# A target minimum direct gap among crystals that contain hafnium

We searched 14 crystals that contain hafnium for one with a minimum direct gap of 2.155 eV, within 0.100 eV, computing the minimum direct gap of each candidate in turn with PBE in VASP. Earlier calculations provide the mean nearest-neighbour distance for the candidates, as summarised in the table.

| candidate | structure | mean nearest-neighbour distance (Å) |
|---|---|---|
| HfSnS3O | Cm | 2.26 |
| HfGeSn2P4 | Cm | 2.43 |
| BaSr2Hf3O9 | P-3m1 | 2.24 |
| ZrHfO4 | P2_1/m | 2.07 |
| ZrHfSiO6 | P3m1 | 2.00 |
| Li2HfWO6 | C2 | 1.98 |
| Sr2HfPbO6 | C2/m | 2.18 |
| BaNaHfBiO6 | F-43m | 2.25 |
| HfSiGe2O6 | P4/mmm | 2.01 |
| ZrHfGe2O8 | P-4m2 | 1.96 |
| HfGe2SnO8 | I-4m2 | 1.83 |
| Hf2SiPbO8 | I-4m2 | 1.89 |
| HfSiO4 | P2_1 | 1.73 |
| HfTi3O8 | P2 | 1.91 |

Since crystals that contain hafnium with a larger mean nearest-neighbour distance have mostly shown a smaller minimum direct gap in earlier results, the candidates are chosen with this in mind.

A first calculation for ZrHfGe2O8 yields a minimum direct gap of 0.966 eV.

Since the result is too low, we chose HfSiO4, whose mean nearest-neighbour distance is smaller at 1.73 Å, and obtained 4.689 eV.

A linear estimate from the last two results points to a mean nearest-neighbour distance of about 1.89 Å. Among those left, Hf2SiPbO8 (1.89 Å) is closest, with a result of 2.000 eV.

The result is under the target, so the next choice was HfGe2SnO8, with its smaller mean nearest-neighbour distance of 1.83 Å. It gives 2.115 eV.

With this the target of 2.155 eV is met within the tolerance, and this crystal is the answer.